We next determine the biaxial strain in the (001) plane that gives PbTiO3 (Amm2) a minimum optical phonon frequency of 73 cm⁻¹, within 2 cm⁻¹, through a series of PBE calculations in VASP. Runs are available at -0.75, 0, +0.75 and +1.5 % and at no other settings.

A first run at +0.75 % returns 49 cm⁻¹. This is too low, and a single run does not tell us which way to go, so we made a second run at -0.75 %. It gives 72 cm⁻¹. This meets the target: at -0.75 %, the result is 72 cm⁻¹, after two runs in total.